**Selection among crystals that contain nickel by maximum zone-centre phonon frequency without LO shift**

Which of 13 crystals that contain nickel has a maximum zone-centre phonon frequency without LO shift of 423.43 cm⁻¹, within 8.00 cm⁻¹, is determined by calculating the maximum zone-centre phonon frequency without LO shift of one candidate at a time with PBEsol in VASP 6.6.1.

The mean nearest-neighbour distance of each candidate is known from earlier calculations and is listed below.

```
candidate       structure  mean nearest-neighbour distance (Å)
Ni3O               P6_322                                 1.93
TiNiSi4              R-3m                                 2.35
Ga3Ni2              P-3m1                                 2.42
InNiBi       half-Heusler                                 2.75
ZrAlNi2           Heusler                                 2.62
ZnGaNi2            P4/mmm                                 2.47
NiAgIr2            P4/mmm                                 2.65
YNi2Si2            I4/mmm                                 2.43
NiRu2            fluorite                                 2.39
LuNi2B2C           I4/mmm                                 1.83
Al3Ni2Ru             Cmmm                                 2.48
InNiAg2              P3m1                                 2.67
Co2NiMo2Si4          P3m1                                 2.31
```

The selection relies on a trend seen in earlier results for crystals that contain nickel: a larger mean nearest-neighbour distance mostly accompanies a lower maximum zone-centre phonon frequency without LO shift.

The first calculation, for InNiBi, gives 145.40 cm⁻¹.

This is below the target, so a crystal with a smaller mean nearest-neighbour distance is taken next: Al3Ni2Ru, with a mean nearest-neighbour distance of 2.48 Å. It gives 399.30 cm⁻¹.

As the result lies below the target, ZnGaNi2 is chosen next for its smaller mean nearest-neighbour distance of 2.47 Å. It yields 234.19 cm⁻¹.

For ZnGaNi2, the result departs from the target instead of approaching it. This indicates that the mean nearest-neighbour distance does not account for everything. The search continues nonetheless. Since the value falls short of the target, the search moves to a smaller mean nearest-neighbour distance and takes TiNiSi4 (2.35 Å). Its result is 418.65 cm⁻¹.

The calculation for TiNiSi4 yields 418.65 cm⁻¹ and thereby meets the target, after four runs.